A worked example: the volume per atom of Pd3Pt3Si2Ge (P-62m) as a function of the biaxial strain in the (0001) plane

In this example, the question is at which biaxial strain in the (0001) plane the volume per atom of Pd3Pt3Si2Ge (P-62m) reaches 15.284 Å³, within 0.001 Å³. To answer it, we run calculations with PET-OMat-S in UPET 0.3.1. For this question, the allowed settings are 0, +1.2, +2.4 and +3.6 %. A run at any other setting is not possible.

As a first run, we take 0 %. This gives 15.163 Å³.
So far the value is too low. Since stretching a crystal usually gives it more volume, the next setting should lie on the side this points to, so we try +1.2 %. It gives 15.242 Å³.
Next, we draw a straight line through the last two points. It meets the target near +1.8 %, so we run at +2.4 %, the closest setting, and get 15.280 Å³.
The last step went the right way but not far enough, so we go further, to +3.6 %. This gives 15.287 Å³.
At the end we have to accept that no setting fits. The target, 15.284 Å³, falls between the results for the neighbouring settings +2.4 % and +3.6 %, and neither is within the tolerance. Closest is +3.6 %, at 15.287 Å³. If we join the two results with a straight line, it crosses the target at about +3.1 %.